Volume per atom of BiI (C2/m) as a function of strain along [100] under uniaxial stress

BiI (C2/m): vary strain along [100] under uniaxial stress until the volume per atom is 39.908 Å³ (tolerance 0.020 Å³). Calculated with PBE+D3(BJ) using VASP 6.6.1. Runs are available only at 0, +1, +2 and +3 %.

Start at 0 %. Result: 39.626 Å³.

+1 % was chosen next because stretching a crystal usually gives it more volume and the value so far is too low. It gives 39.768 Å³.

Estimate by straight line: +2.0 %. Next run at +2 %: 39.917 Å³.

That meets the tolerance. No further runs needed.